Among 9 films that contain gallium, one is sought whose band gap equals 1.533 eV to within 0.070 eV. Calculations with PBEsol in VASP are made for a single candidate at a time. Earlier calculations give the following values of mean nearest-neighbour distance for the candidates.

```json
[
  {"candidate": "Ga3SbP2(11-20)", "crystal structure": "P3m1", "film": "4.0 Å", "mean nearest-neighbour distance (Å)": 2.3452},
  {"candidate": "Al4GaSb5(100)", "crystal structure": "Imm2", "film": "4.4 Å", "mean nearest-neighbour distance (Å)": 2.6175},
  {"candidate": "AlGaCo2(110)", "crystal structure": "P4/mmm", "film": "4.0 Å", "mean nearest-neighbour distance (Å)": 2.4466},
  {"candidate": "Ga4Sb3As(010)", "crystal structure": "Cm", "film": "8.5 Å", "mean nearest-neighbour distance (Å)": 2.5433},
  {"candidate": "Al2Ga3Sb4P(100)", "crystal structure": "Imm2", "film": "6.4 Å", "mean nearest-neighbour distance (Å)": 2.5668},
  {"candidate": "ZnGaPt6(111)", "crystal structure": "–", "film": "9 Å, Ga at the surface", "mean nearest-neighbour distance (Å)": 2.7081},
  {"candidate": "AlGa4As3P2(11-20)", "crystal structure": "R3m", "film": "3.9 Å", "mean nearest-neighbour distance (Å)": 2.3386},
  {"candidate": "GaInPd(010)", "crystal structure": "–", "film": "7 Å, Ga at the surface", "mean nearest-neighbour distance (Å)": 2.6685},
  {"candidate": "Al4GaP5(11-20)", "crystal structure": "R3m", "film": "3.9 Å", "mean nearest-neighbour distance (Å)": 2.2912}
]
```

Earlier results for films that contain gallium show that those with a larger mean nearest-neighbour distance mostly have a smaller band gap, and this guides the choice of candidates.

Starting with ZnGaPt6(111) gives a band gap of 0.000 eV. The result lies below the target. The next choice, AlGaCo2(110), has a smaller mean nearest-neighbour distance of 2.4466 Å and gives 0.000 eV. This is too low, so a crystal with a smaller mean nearest-neighbour distance comes next: AlGa4As3P2(11-20), whose mean nearest-neighbour distance is 2.3386 Å. It gives 1.679 eV. A straight line through the two most recent results gives an estimated mean nearest-neighbour distance of 2.3480 Å for the target. Ga3SbP2(11-20), whose mean nearest-neighbour distance of 2.3452 Å is the nearest available, gives 1.540 eV. That matches the target of 1.533 eV to within tolerance, so this crystal is the one sought, found after four runs.